### A search among crystals with the wurtzite structure for a chosen band gap

In this section I look among 14 crystals with the wurtzite structure for one whose band gap is 4.31 eV, to within 0.20 eV. Each candidate was calculated in turn with LDA, using SIESTA. The geometries come from an earlier relaxation with PBEsol.

The table below gives the mean atomic mass of every candidate, which was known before the search began.

```
candidate  mean atomic mass (u)
InAs                         95
AlSb                         74
BN                           12
AlN                          20
BP                           21
InN                          64
GeC                          42
AlP                          29
MgSe                         52
WN                           99
GaN                          42
MgTe                         76
SiGe                         50
VSe                          65
```

For crystals with the wurtzite structure, previous results indicate that the band gap is mostly smaller when the mean atomic mass is higher. This tells me which candidate to take next.

The first candidate is MgTe, with a band gap of 2.43 eV. The result is below the target. Moving to a lower mean atomic mass, I took GeC, at 42 u, which gives 2.32 eV. Contrary to expectation, GeC moves the result away from the target. The mean atomic mass is thus only a partial guide, but I keep to the search. As the value is too low, I went on to BN, whose mean atomic mass of 12 u is lower. The calculation gives 5.09 eV. A linear estimate from the last two results places the target near a mean atomic mass of 20 u. The closest remaining candidate is AlN (20 u), which gives 4.40 eV. I stop here, since this crystal meets the target of 4.31 eV.